**Search over pressure for a chosen lattice parameter a of Si11Sn (C222)**

For Si11Sn (C222) we search for the pressure that gives a lattice parameter a of 2.70 Å within 0.01 Å. Each run is a PET-OMat-S calculation in UPET. Only 0, 3, 6 and 12 GPa are available as settings for a run.

We start at 0 GPa and get 2.77 Å. Our last value was too high, and since pressure usually shortens the lattice parameters, we know where to look next. The run at 3 GPa gives 2.73 Å. The linear estimate from the two latest results is about 5.2 GPa. At 6 GPa, the nearest available setting, the result is 2.70 Å. The result lies within the tolerance, and we stop the search at this point.